Among 11 crystals that contain arsenic, one with a Debye temperature of 250.40 K, within 10.00 K, was sought. Each candidate was calculated in turn with PET-OMAD-S in UPET.

The mean atomic mass of every candidate was already known and is listed below.

```
candidate   structure  mean atomic mass (u)
AlIn4As5        I-4m2                 86.09
Al4BiSb2As      I-42m                 79.42
AlWAsC           P3m1                 74.44
Al2BSb2As        P3m1                 63.87
LuAl2InAs4     P4/mmm                 80.43
LaSb2As3        P-6m2                101.20
B3SbAsP          P3m1                 43.35
GaB4As5            Cm                 48.76
ZnIn4As4S         R3m                 85.64
Al3SbAs2           Cm                 58.76
RuAsS          P2_1/c                 69.35
```

Candidates were chosen using a trend seen in earlier results for crystals that contain arsenic, where a higher mean atomic mass mostly came with a lower Debye temperature. The search began with RuAsS, whose Debye temperature came out as 489.78 K. This was too high, so a crystal with a higher mean atomic mass came next: LaSb2As3, with a mean atomic mass of 101.20 u. It gave 221.55 K. The value fell short of the target, so the search moved to a lower mean atomic mass, taking AlIn4As5 (86.09 u). It gave 245.34 K. The value was within the tolerance, so this crystal was taken as the result of the search.